**Determination of the strain along [100] under uniaxial stress that sets the volume per atom of Al2SbP (P-4m2)**

Calculations with PBE in GPAW determine which strain along [100] under uniaxial stress brings the volume per atom of Al2SbP (P-4m2) to 25.309 Å³, within 0.030 Å³. The available settings are restricted to -2.4, -1.2, 0, +1.2 and +2.4 %.

A first calculation at 0 % gives 25.139 Å³.

The current value is too low. Since stretching a crystal usually gives it more volume, the next run moves to +1.2 %, which gives 25.289 Å³. The value is within the tolerance. The search ends.